Using SevenNet-l3i5 in SevenNet, I calculate the mean nearest-neighbour distance of one candidate at a time, looking among 12 crystals that contain silicon for a value of 2.57 Å within 0.03 Å.

Each candidate's mean atomic mass is known in advance. The table gives it.

| candidate | mean atomic mass (u) |
|---|---|
| FePdSi4 (R-3m) | 45.8 |
| Ta2NbSi6 (C222) | 69.3 |
| SiGe (Pmm2) | 50.4 |
| Fe5SiB2 (I4/mcm) | 41.1 |
| ZrCo2Si6 (Immm) | 42.0 |
| Ti4Ni4PtSiGe2 (Pm) | 66.2 |
| TiCo4Mo5Si6 (Amm2) | 58.2 |
| PdPt3SiGe3 (Pm) | 117.2 |
| Si14GeSn (P-4m2) | 36.5 |
| SnSiO4 (C222_1) | 35.1 |
| TiSi2GeN4O2 (P1) | 26.5 |
| Pt2SiGe (Pmn2_1) | 122.7 |

Guide for the choice: in earlier results for crystals that contain silicon, crystals with a higher mean atomic mass have mostly had a larger mean nearest-neighbour distance.

First, TiCo4Mo5Si6: 2.34 Å.

Too low. I pick Ta2NbSi6, with a higher mean atomic mass of 69.3 u, and get 2.58 Å.

This crystal fits the requirement. Search complete.